# A target linear thermal expansion coefficient at 300 K for CoSi2 (fluorite) and the pressure that yields it

We vary the pressure for CoSi2 (fluorite). The goal is a linear thermal expansion coefficient at 300 K of 7.42 ×10⁻⁶/K, within 0.05 ×10⁻⁶/K. The calculations use PBEsol in VASP. Settings in between cannot be run. The allowed settings are 0, 1.5, 3 and 4.5 GPa.

A first run at 0 GPa gives 8.12 ×10⁻⁶/K. The first run sits at one end of the available settings. Its value is too high. Settings on one side remain to be tried. Next comes 1.5 GPa, with a result of 7.76 ×10⁻⁶/K. Draw a straight line through the last two results. It meets the target near 2.9 GPa. The closest setting we can use is 3 GPa, which gives 7.45 ×10⁻⁶/K. This result matches 7.42 ×10⁻⁶/K within the tolerance. So the search is complete.